The question is at which strain along [100] under uniaxial stress the uniaxial stress of Ga2In3P5 (I-4m2) reaches 2.5 GPa, within 0.3 GPa. I answered it with calculations using LDA in SIESTA 5.4.2. Runs were only possible at -2.4, -1.2, +1.2 and +2.4 %, so the answer is limited to those points.

Starting at -1.2 %, the result is -1.3 GPa. Given that more stretching needs more tensile stress and that the result is too low, +2.4 % is next. That run returned 2.4 GPa. With that, the target is met within tolerance and no further runs are needed.